Which biaxial strain in the (010) plane brings ZrTiPb2O6 (Pmm2) to the wanted volume per atom?

We look for the biaxial strain in the (010) plane at which the volume per atom of ZrTiPb2O6 (Pmm2) reaches 14.245 Å³, within 0.040 Å³, and answer this with PBE calculations in VASP 6.6.1. We restrict the search to -2.4, -1.2, 0, +1.2 and +2.4 %, since the setup allows runs at these settings only.

The first result is 14.341 Å³, at 0 %. The result so far is too high. Since stretching a crystal usually gives it more volume, the search moves to -2.4 %, which gives 13.896 Å³. The results at -2.4 % and 0 % bracket the target. We therefore try -1.2 %, between the two, and get 14.118 Å³. The target of 14.245 Å³ lies between the results for -1.2 % and 0 %, two neighbouring settings, but neither result falls within the tolerance. The closest is 0 %, with 14.341 Å³. A straight line between the two results reaches the target at about -0.5 %.